**Search of crystals of space group P3m1 by degree of spin polarisation near the Fermi level**

Among 12 crystals of space group P3m1, which one has a degree of spin polarisation near the Fermi level of 44.57 %, within 2.00 %? Calculations with PW91 in SIESTA check one candidate at a time. The crystal structures were relaxed beforehand with a different method, PBEsol. Each candidate's mean atomic mass is known in advance. It is given below.

| candidate | mean atomic mass (u) |
|---|---|
| CoCuPt | 105.85 |
| NbCo2Cu | 68.58 |
| FeCoPt | 103.29 |
| TiCo2Cu | 57.32 |
| CoNiPt | 104.24 |
| Co2CuW | 91.31 |
| GaCuO2 | 41.32 |
| AlCoPt | 93.67 |
| VFeC | 39.60 |
| CoPdPt | 120.14 |
| HfCo2Cu | 89.98 |
| TaCo2Cu | 90.59 |

For crystals of space group P3m1, those with a higher mean atomic mass mostly have a higher degree of spin polarisation near the Fermi level. This guides the choice. The first candidate is CoCuPt. Its degree of spin polarisation near the Fermi level comes out as 63.16 %. Above the target. The next candidate, HfCo2Cu, has a lower mean atomic mass of 89.98 u. It gives 44.73 %. The result meets 44.57 %. This is the crystal we sought, found after two runs.